Target: a c-axis phonon-limited resistivity at 300 K of 13.1 μΩ cm for TiGa3 (I4/mmm), within 0.1 μΩ cm. Variable: biaxial strain in the (001) plane. Method: PBEsol in the unnamed plane-wave code. For this search, runs are limited to -0.5, 0, +0.5 and +1 %.

Run 1 is made at 0 %. Result: 12.6 μΩ cm. Too low. A second run at +1 % is needed to see which way the value moves. It gives 13.7 μΩ cm. A straight line through the last two runs reaches the target at about +0.45 %. The nearest available setting is +0.5 %, which gives 13.1 μΩ cm. This is within the tolerance of the target, and the search stops after three runs.